Identification of a crystal with a target maximum zone-centre phonon frequency without LO shift among crystals of four elements

Calculations with SevenNet-l3i5 in SevenNet 0.13.0 are used to search 11 crystals of four elements for one with a maximum zone-centre phonon frequency without LO shift of 234.87 cm⁻¹, within 20.00 cm⁻¹. Only one candidate is calculated at a time.

Earlier calculations give the volume per atom of the candidates, which is tabulated below.

```json
[
  {"candidate": "SrCaCu2S4", "structure": "P4/mmm", "volume per atom (Å³)": 20.5},
  {"candidate": "TiSnPb2O6", "structure": "Fm-3m", "volume per atom (Å³)": 13.3},
  {"candidate": "BaSn2PbSe6", "structure": "P4/mmm", "volume per atom (Å³)": 29.2},
  {"candidate": "LuScAl2O6", "structure": "P2_1/c", "volume per atom (Å³)": 11.3},
  {"candidate": "YScBi2O6", "structure": "P3m1", "volume per atom (Å³)": 14.2},
  {"candidate": "BaHfFe2O6", "structure": "P4/mmm", "volume per atom (Å³)": 12.0},
  {"candidate": "Zr3Co3Si2Ge", "structure": "P-6", "volume per atom (Å³)": 15.1},
  {"candidate": "NaLiY2S4", "structure": "Cm", "volume per atom (Å³)": 21.7},
  {"candidate": "Li2HIO", "structure": "Pnma", "volume per atom (Å³)": 19.8},
  {"candidate": "Co2Ni2RuSi10", "structure": "R-3m", "volume per atom (Å³)": 13.4},
  {"candidate": "Ca4TeCI2", "structure": "C2/m", "volume per atom (Å³)": 30.4}
]
```

Among crystals of four elements, a larger volume per atom has mostly been found to go with a lower maximum zone-centre phonon frequency without LO shift. The choice of candidates is guided accordingly.

The search is begun with TiSnPb2O6, for which 761.08 cm⁻¹ is obtained. The value lies above the target. A candidate with a larger volume per atom is therefore needed, and Zr3Co3Si2Ge, with 15.1 Å³, is calculated, giving 364.65 cm⁻¹. As the result is too high, Li2HIO is taken next, its volume per atom of 19.8 Å³ being larger. The calculation gives 3546.77 cm⁻¹. For Li2HIO, the value departs from the target instead of approaching it, which shows that the volume per atom is not the only factor. The search goes on. A value above the target calls for a crystal with a larger volume per atom. The choice falls on BaSn2PbSe6 (29.2 Å³), which yields 236.50 cm⁻¹. The crystal sought has thus been found, after four runs.